In this protocol the band gap of 10 crystals that contain zinc is calculated one crystal after the other with mBJ in VASP until one of them reaches 6.755 eV within 0.100 eV. The geometries entering the calculations had been obtained earlier by relaxation with PBEsol. For every candidate the mean atomic mass is known in advance, and it is given in the table below.

| candidate | mean atomic mass (u) |
|---|---|
| Zn2SnO4 (Pbam) | 44.78 |
| MgZnPbS3 (P3m1) | 65.51 |
| ZnS (wurtzite) | 48.72 |
| ZnPbTe2 (I4/mcm) | 131.94 |
| Hf2ZnHgO6 (R32) | 71.89 |
| ZnCd3Se2S2 (P3m1) | 78.08 |
| KZnF3 (cubic perovskite) | 32.29 |
| CaZnO2 (Pmmn) | 34.36 |
| Mg2Zn3O5 (Imm2) | 32.47 |
| ZnSnSe2 (Pm) | 85.51 |

In earlier results for crystals that contain zinc, those with a higher mean atomic mass have mostly shown a smaller band gap, and the selection of candidates relies on this.

The first candidate is Zn2SnO4, for which the band gap comes out as 2.860 eV. To raise the value toward the target, a crystal with a lower mean atomic mass is chosen next: KZnF3, at 32.29 u, which gives 6.791 eV. This lies within the tolerance around the target of 6.755 eV, so this crystal is the one sought, found after two runs.